Calculations with SCAN in VASP search 10 crystals of space group P-3m1 for an effective hole mass of 0.7 mₑ, within 0.1 mₑ. One candidate is calculated at a time. Before the calculations, all structures were relaxed with PBEsol.

The table lists the candidates with their minimum direct gap. The values come from earlier calculations.

```
candidate  minimum direct gap (eV)
Mg2SnO4                       2.55
Mg2SiO4                       5.47
YGa2InO6                      2.72
Mg2ZnO3                       3.88
AlGa2InO6                     2.79
Hf2TiO6                       2.36
LuGa2InO6                     2.73
Y2Ge2Te5                      0.93
Mg2GeO4                       4.04
Mg2TiO4                       4.94
```

Among crystals of space group P-3m1, a larger minimum direct gap mostly goes with a larger effective hole mass, according to earlier results. The search made use of this.

The search begins with AlGa2InO6, which gives 1.9 mₑ. The result is too high. The next crystal, Hf2TiO6, has a smaller minimum direct gap of 2.36 eV. It yields 0.7 mₑ. This crystal is therefore the one sought.